### Which of the crystals of space group P-6m2 that contain nitrogen has the wanted density

We look among 11 crystals of space group P-6m2 that contain nitrogen for one with a density of 6.8 g/cm³, within 0.2 g/cm³. Each candidate is calculated separately with PBE in VASP.

For each candidate we already have the mean atomic mass, which is shown here.

<table>
<tr><th>candidate</th><th>mean atomic mass (u)</th></tr>
<tr><td>AlIn3N2</td><td>66.6</td></tr>
<tr><td>Ho3N</td><td>127.2</td></tr>
<tr><td>NbAl2N3</td><td>31.5</td></tr>
<tr><td>Al7N</td><td>25.4</td></tr>
<tr><td>LaAl3N2</td><td>41.3</td></tr>
<tr><td>Hf3Si2N</td><td>100.9</td></tr>
<tr><td>Lu2ScN3</td><td>72.8</td></tr>
<tr><td>Y2TaN3</td><td>66.8</td></tr>
<tr><td>Zn2SnN</td><td>65.9</td></tr>
<tr><td>Sc2GaN2</td><td>37.5</td></tr>
<tr><td>ZrAl5N6</td><td>25.8</td></tr>
</table>

Among crystals of space group P-6m2 that contain nitrogen, a higher mean atomic mass has so far mostly gone with a higher density. This guides the choice of the next candidate.

For Sc2GaN2, the first crystal we calculate, the density is 4.4 g/cm³. As the value falls short of the target, the next candidate is chosen with a higher mean atomic mass. This is Lu2ScN3 (72.8 u), which yields 7.7 g/cm³. From the last two results, a linear estimate gives a mean atomic mass of about 63.2 u. Among the crystals not yet calculated, Zn2SnN is closest with 65.9 u. Its result is 6.9 g/cm³. So this is the crystal we were looking for.